Among 8 films with (11-20) faces, I want the one whose surface energy comes to 0.227 J/m² within 0.050 J/m². The surface energy is calculated with r2SCAN in VASP, candidate by candidate.

Earlier calculations give the following mean nearest-neighbour distance for the candidates:

| candidate | crystal structure | film | mean nearest-neighbour distance (Å) |
|---|---|---|---|
| CdTe(11-20) | wurtzite | 9.2 Å | 2.79 |
| GaInTe2(11-20) | R-3m | 4.3 Å | 2.87 |
| NaTaN2(11-20) | R-3m | 9.3 Å | 2.08 |
| TiTaCN(11-20) | R3m | 4.6 Å | 2.09 |
| Al4SbAsP2(11-20) | R3m | 10.1 Å | 2.39 |
| CaCd2P2(11-20) | P-3m1 | 8.6 Å | 2.66 |
| ZnCdTeSe(11-20) | R3m | 6.4 Å | 2.51 |
| HfSe(11-20) | WC type | 5.2 Å | 2.69 |

Earlier results for films with (11-20) faces show that those with a larger mean nearest-neighbour distance mostly have a lower surface energy. I use this to choose the next candidate.

The first crystal I calculate is TiTaCN(11-20), with a surface energy of 3.296 J/m². The result is too high. Next is CdTe(11-20), with a mean nearest-neighbour distance of 2.79 Å, which is larger. It gives 0.234 J/m². This crystal meets the target of 0.227 J/m², and the search is over.